For NbSi3Ge2C2 (Amm2) we seek the pressure that brings its mean nearest-neighbour distance to 1.992 Å, allowing a tolerance of 0.002 Å. The calculations are run with PBEsol in Quantum ESPRESSO. Runs are available at 0, 2.5, 5 and 10 GPa only, so the answer must be sought among these settings.

A first calculation at 2.5 GPa yields 2.023 Å. As the current value is too high and pressure usually brings the atoms closer together, the search moves to 5 GPa. This gives 2.012 Å. From a linear estimate, about 9.5 GPa should hit the target. The closest available setting is 10 GPa, and its result is 1.993 Å. This is within the tolerance, so the search stops here.